Question: at which pressure does BeSO4 (I-4) reach a Poisson's ratio of 0.2526, to within 0.0060? The answer comes from PBEsol calculations run in Quantum ESPRESSO 7.5. The available runs cover 0, 4, 8, 12 and 16 GPa, and nothing in between or beyond.

A first calculation at 4 GPa comes out at 0.1878. That is too low, and one run doesn't show which way to go, so a second run follows at 0 GPa. It gives 0.1155. A linear estimate from the last two runs points to about 7.6 GPa. We use 8 GPa, the closest setting available, and get 0.2275. The direction was right, the distance not yet. The next run, at 12 GPa, gives 0.2515. With 0.2515 at 12 GPa, the target of 0.2526 is met after four runs.